Control of the mean nearest-neighbour distance of NbV (Cmmm) by the biaxial strain in the (010) plane

For NbV (Cmmm), the biaxial strain in the (010) plane is sought at which the mean nearest-neighbour distance comes to 2.64 Å within 0.01 Å. The runs use PBE in CP2K. Calculations are available only at the following settings: -2.4, -1.2, 0, +1.2 and +2.4 %.

A first run is made at +2.4 %. It gives 2.74 Å. The value so far is too high. Since stretching a crystal usually moves its atoms apart, the next run uses 0 %, which gives 2.68 Å. A straight line through the last two runs reaches the target at about -1.6 %. The nearest available setting, -1.2 %, gives 2.64 Å. With this value inside the tolerance, the search is complete after three runs.